We wish to determine the biaxial strain in the (0001) plane for which Cu5Ge2 (R-3m) has a volume per atom of 12.79 Å³, allowing a tolerance of 0.03 Å³. Each trial is a calculation with PET-MAD-S 1.6, carried out in UPET. Runs may be carried out at -3.6, -2.4, -1.2 and 0 %, and at no other settings.

Starting at 0 %, we obtain 13.39 Å³. We know from physics that stretching a crystal usually gives it more volume. With the present value too high, the appropriate next setting is -1.2 %, and the calculation there gives 13.17 Å³.

A straight line through the last two runs reaches the target at about -3.3 %. The nearest available setting is -3.6 %, which gives 12.78 Å³. The result is within the tolerance, so the target of 12.79 Å³ is met and no further runs are needed.